At which pressure does the change in volume per atom of Al3B5N8 (P-6m2) come to -10.489 %, within 0.500 %? This is determined by calculations with r2SCAN+D3(BJ) in VASP 6.6.1. Runs can only be made at the following settings: 2, 4, 6 and 8 GPa.

Run 1 at 2 GPa: -5.720 %.

Setting 4 GPa was chosen next. The first run, at the end of the available range, had given a value above the target, which leaves only settings on one side. The run with 4 GPa gives -10.676 %.

That meets the target of -10.489 % within the set tolerance, so no further runs are needed.

Interpolation gives approximately 3.92 GPa for an exact value of -10.489 %.